Which strain along [010] under uniaxial stress brings the volume per atom of Li2CoGeO4 (P2/m) to 9.21 Å³, within 0.01 Å³? The answer is sought with PET-OMat-S in UPET 0.3.1. Calculations are available only at the following settings: -1, 0, +1 and +2 %.

At 0 %, the result is 9.12 Å³. The value so far is too low. Since stretching a crystal usually gives it more volume, the next run moves to +1 %, which gives 9.17 Å³. The linear estimate from the last two runs is about +1.8 %. We take +2 %, the nearest setting available, and obtain 9.22 Å³. That falls within the tolerance, which ends the search. It took three runs in total.